Here the search runs over 12 films with (11-20) faces that contain sulfur. The aim is an electron affinity of 3.887 eV, within 0.040 eV, and each candidate is calculated separately with PBEsol in Quantum ESPRESSO 7.5.

For each candidate, the band gap is already known from previous calculations, and the table below gathers them.

```
candidate          crystal structure   film  band gap (eV)
MgZn3CdS5(11-20)                 R3m  5.8 Å           2.46
MgZn3Se2S2(11-20)               P3m1  5.9 Å           2.54
MgCd3Te2S2(11-20)                R3m  6.5 Å           1.68
MnHgSeS(11-20)                  P3m1  6.2 Å           0.27
CdHgTeS(11-20)                   R3m  6.5 Å           0.97
CdHgS2(11-20)                    R3m  4.1 Å           1.57
InAgTeS(11-20)                   R3m  4.0 Å           2.50
Zn5Se2S3(11-20)                  R3m  3.9 Å           2.80
Cd5SeS4(11-20)                   R3m  8.3 Å           1.56
HgPbTeS(11-20)                   R3m  9.6 Å           1.12
GaCuS2(11-20)                   P3m1  5.6 Å           0.88
InAgSeS(11-20)                   R3m  7.7 Å           1.09
```

Earlier results for films with (11-20) faces that contain sulfur show that those with a larger band gap mostly have a smaller electron affinity. This guides the choice of the next candidate. Starting with MgZn3Se2S2(11-20), we find an electron affinity of 3.472 eV. The value falls short, so we pick MgCd3Te2S2(11-20), whose band gap is smaller at 1.68 eV. It yields 3.904 eV. With this, the crystal that matches the target of 3.887 eV has been found.